Finding the pressure that gives InCuAg2 (P3m1) a chosen density

We want the pressure at which InCuAg2 (P3m1) has a density of 10.078 g/cm³, within 0.060 g/cm³. To find it, runs are made with r2SCAN in VASP. Only the settings 0, 4, 8, 12 and 16 GPa are available for calculation.

A first calculation at 0 GPa yields 9.369 g/cm³. The value so far is too low. Since pressure raises the density, the next setting to try is 8 GPa, which gives 10.075 g/cm³. That is close enough to the target to count, and the search ends here.